**Setting the transverse strain of Ag3Sn (Pmmn) by varying the strain along [001] under uniaxial stress**

We seek the strain along [001] under uniaxial stress at which Ag3Sn (Pmmn) has a transverse strain of −0.3 %. A deviation of 0.1 % is accepted. The transverse strain is calculated with PET-MAD-S 1.6, using UPET. Runs are possible at -1.6, -0.8, +0.8 and +1.6 %, and at no other setting.

The first setting is +1.6 %. It gives −0.6 %. So far the result is too low. It is known that a crystal that is stretched in one direction usually shrinks across it. The search therefore moves to −0.8 %. The value there is 0.4 %. A straight line through the last two runs reaches the target at about +0.88 %. The nearest available setting is +0.8 %. It gives −0.3 %. This is within the tolerance. No further run is needed.

For reference, the runs are listed below in the order in which they were made.

| strain (%) | transverse strain (%) |
|---|---|
| 1.6 | −0.6 |
| −0.8 | 0.4 |
| 0.8 | −0.3 |